I now ask what strain along [001] under uniaxial stress brings the uniaxial stress of Al5Co2PtRu2 (P4mm) to -6.354 GPa, allowing a tolerance of 0.600 GPa. To find out, I carried out a series of MACE-MPA-0 calculations in MACE 0.3.16. Calculations are available only at the following settings: -2.4, -1.2, +1.2 and +2.4 %.

A first calculation at +2.4 % yields 4.696 GPa.
It is known that more stretching needs more tensile stress. With the current value too high, this points me towards +1.2 %, where the result is 2.575 GPa.
The direction was right, the distance too small. Going on to -1.2 %, I find -3.080 GPa.
The straight line through the previous two results meets the target near -2.6 %. I chose -2.4 % as the closest setting and obtained -6.666 GPa.
With this result inside the tolerance, no further runs are needed. The search took four runs.